**Finding the biaxial strain in the (10-10) plane that gives MgTe (NiAs type) the wanted in-plane stress**

At which biaxial strain in the (10-10) plane does the in-plane stress of MgTe (NiAs type) reach -0.68 GPa, within 0.20 GPa? We answer this with SevenNet-l3i5+D3(BJ) calculations in SevenNet 0.13.0. We pick the answer from -2, -1, +1 and +2 %, because those are the only settings we can run.

Our first run uses +2 % and returns 1.53 GPa. So far the result is too high. We know that more stretching needs more tensile stress, so the next run uses -1 % and gives -0.81 GPa. With this result inside the tolerance, the search is complete.